# Screening crystals with the rutile structure by formation energy

I have 8 crystals with the rutile structure to choose from and want one with a formation energy of -0.30 eV/atom, within 0.06 eV/atom. The formation energy is calculated with PBEsol in the unnamed code, candidate by candidate.

I start from the mean nearest-neighbour distance of each candidate, known from earlier calculations:

| candidate | mean nearest-neighbour distance (Å) |
|---|---|
| OsSe2 | 2.433 |
| IrSe2 | 2.442 |
| Ti2N | 2.058 |
| OsO2 | 1.945 |
| MgF2 | 1.990 |
| IrS2 | 2.310 |
| OsS2 | 2.308 |
| RuS2 | 2.301 |

Earlier results on crystals with the rutile structure link a larger mean nearest-neighbour distance to a higher formation energy in most cases, and I rely on that when picking candidates. For Ti2N, the first crystal I calculate, the result is -1.47 eV/atom. The result lies below the target. Next I take RuS2, with a larger mean nearest-neighbour distance of 2.301 Å, and obtain -0.37 eV/atom. Fitting a straight line through the two latest results, I estimate a mean nearest-neighbour distance of about 2.316 Å. No remaining crystal is closer than IrS2, with 2.310 Å, which gives -0.27 eV/atom. So this is the crystal the search was after, and I stop here.